For Sr2Ti2Sb2OF2 (I4/mmm), the biaxial strain in the (001) plane is varied until the volume per atom comes to 21.166 Å³ within 0.020 Å³. Runs use SIESTA 5.4.2 with RPBE. Each run must use one of the following settings: 0, +0.5, +1 and +1.5 %.

The search starts at +0.5 % with a result of 21.029 Å³.

The value is too low, and stretching a crystal usually gives it more volume. The next setting is therefore +1 %, with a result of 21.125 Å³.

Since the last step fell short, the next run goes on to +1.5 % and gives 21.228 Å³.

The results for +1 % and +1.5 % bracket 21.166 Å³, and no setting lies between them. Both miss the tolerance. +1 % is the closer, at 21.125 Å³. A straight line through the two results crosses the target at about +1.20 %.